The search determines the biaxial strain in the (001) plane at which the density of SrTiO3 (cubic perovskite) reaches 5.19 g/cm³ to within 0.01 g/cm³, using rigid-ion Morse calculations in LAMMPS. Values exist only at -4.5, -3, -1.5 and 0 %, with no intermediate settings.

Run one, at 0 %, gives 5.05 g/cm³. With the current value too low, the search moves to -3 %, because stretching a crystal usually lowers its density. This setting gives 5.19 g/cm³. As this lies within the tolerance, no further runs are needed. The search took two runs.